Target: a Young's modulus of 327 GPa ± 3 GPa for OsSi (CsCl type). The setting varied is share of Os replaced by Ru, and each run is a PBEsol calculation in VASP 6.6.1. The available settings are limited to 0, 25, 50, 75 and 100 %.

Run 1 is at 25 % and gives 354 GPa. Too high so far. To establish the direction, a second point is taken at 0 %, which yields 369 GPa. On a straight-line estimate the target falls at about 70 %, so the next run is at the nearest setting, 75 %. It gives 325 GPa. The value is accepted, being within the tolerance, and the search ends.